On the strain along [111] under uniaxial stress required for a given volume per atom of SiO2 (Fd-3m)

Calculations with PBE, performed in VASP 6.6.1, are used to determine the strain along [111] under uniaxial stress at which SiO2 (Fd-3m) attains a volume per atom of 17.36 Å³, to within 0.02 Å³. The set of settings at which calculations were possible is limited to -2.4, -1.2, 0, +1.2 and +2.4 %.

At -1.2 %, the initial run yields 17.20 Å³. Given that the present result is too low, and given that stretching a crystal usually gives it more volume, the appropriate next setting is +1.2 %. It gives 17.40 Å³. Since the results at -1.2 % and +1.2 % bracket the target, a run is made at 0 %, which lies between them. The value obtained is 17.30 Å³. No setting satisfies the requirement. The target, 17.36 Å³, falls between the results obtained with the neighbouring settings 0 % and +1.2 %, and neither is within the tolerance. Setting +1.2 % comes nearest, with 17.40 Å³. Interpolating linearly between the two gives approximately +0.7 %.